Which of these 12 single layers comes to an electron affinity of 6.0 eV, within 0.2 eV? Each is calculated in turn with PBE+D3 using CP2K. The candidates and their band gaps, as found in earlier calculations, are these:

| candidate | band gap (eV) |
|---|---|
| AlHO2 | 4.643 |
| Bi2Te3 | 0.973 |
| CdBr2 | 3.297 |
| Bi2Se2S | 0.933 |
| SnS2 | 1.503 |
| MgZnCl4 | 4.524 |
| AlB3N4 | 4.512 |
| GeSe2 | 0.000 |
| BiSbSe3 | 0.657 |
| InBiSe3 | 0.660 |
| PbO | 2.549 |
| Al3BN4 | 3.265 |

The choice of candidate follows a pattern seen earlier for single layers. Where the band gap is larger, the electron affinity is mostly smaller.

First comes Al3BN4, whose electron affinity is 2.0 eV. Since the value falls short of the target, GeSe2 follows, with a smaller band gap of 0.000 eV. It yields 6.0 eV. With a value this close to the target of 6.0 eV, this crystal is the answer, found after two runs.